Among 10 crystals of space group R3 that contain tin, we look for a formation energy of -0.366 eV/atom, within 0.090 eV/atom. One candidate at a time, PBE calculations in SIESTA give the formation energy. For each candidate, we already know the volume per atom from previous calculations. The table collects these values.

| candidate | volume per atom (Å³) |
|---|---|
| MgTiCdSnO6 | 12.2 |
| Ru4Ge3Sn | 15.6 |
| TiZn2SnO6 | 11.3 |
| Mg2GeSnO6 | 10.9 |
| CuAuSn2 | 21.9 |
| Zn2GeSnO6 | 10.9 |
| Mg2SiSnO6 | 10.5 |
| NiAuSn2 | 20.7 |
| Ru4Si3Sn | 14.5 |
| CoAuSn2 | 20.4 |

We choose candidates using a trend from earlier results for crystals of space group R3 that contain tin: where the volume per atom is larger, the formation energy is mostly higher.

1. The first candidate is MgTiCdSnO6, and its formation energy comes out as -2.143 eV/atom.
2. The result is too low. Next comes CoAuSn2, whose volume per atom is larger at 20.4 Å³, and it yields 0.036 eV/atom.
3. Too high, so we pick Ru4Ge3Sn, with a smaller volume per atom of 15.6 Å³, and get -0.119 eV/atom.
4. The result is too high. Next comes Ru4Si3Sn, whose volume per atom is smaller at 14.5 Å³, and it yields -0.372 eV/atom.

The search therefore ends with this crystal as the one we are looking for.